# Sheets that contain tungsten screened for ionisation energy

The task is to find which of 13 sheets that contain tungsten has an ionisation energy of 4.80 eV, within 0.04 eV. The ionisation energy is calculated for one candidate at a time with PBE in GPAW 26.7.0.

Values of mean nearest-neighbour distance for each candidate, from earlier calculations, are listed below.

```json
[
  {"candidate": "WTe2", "mean nearest-neighbour distance (Å)": 2.7359},
  {"candidate": "W3Te2Se4", "mean nearest-neighbour distance (Å)": 2.5905},
  {"candidate": "WMoTe2S2", "mean nearest-neighbour distance (Å)": 2.5410},
  {"candidate": "WTeSe", "mean nearest-neighbour distance (Å)": 2.6171},
  {"candidate": "Ta2W2Te4Se3S", "mean nearest-neighbour distance (Å)": 2.5767},
  {"candidate": "V2WMoO10", "mean nearest-neighbour distance (Å)": 1.7192},
  {"candidate": "W2Se3S", "mean nearest-neighbour distance (Å)": 2.4825},
  {"candidate": "WSe2", "mean nearest-neighbour distance (Å)": 2.5476},
  {"candidate": "WTeS", "mean nearest-neighbour distance (Å)": 2.5357},
  {"candidate": "WSeS", "mean nearest-neighbour distance (Å)": 2.4652},
  {"candidate": "WMoO4", "mean nearest-neighbour distance (Å)": 2.0346},
  {"candidate": "W3MoS8", "mean nearest-neighbour distance (Å)": 2.4170},
  {"candidate": "Nb2WMoS8", "mean nearest-neighbour distance (Å)": 2.4392}
]
```

For sheets that contain tungsten, earlier results indicate that a larger mean nearest-neighbour distance mostly goes with a lower ionisation energy. The next candidate is chosen on this basis.

The first candidate is W2Se3S. Its ionisation energy comes out as 5.22 eV. Since the value is above the target, WTe2 is chosen next for its larger mean nearest-neighbour distance of 2.7359 Å. It yields 4.70 eV. A linear estimate from the last two results gives a mean nearest-neighbour distance of roughly 2.6872 Å. The closest remaining candidate is WTeSe (2.6171 Å), with a result of 4.82 eV. This meets the target of 4.80 eV, so the search ends with this crystal after three runs.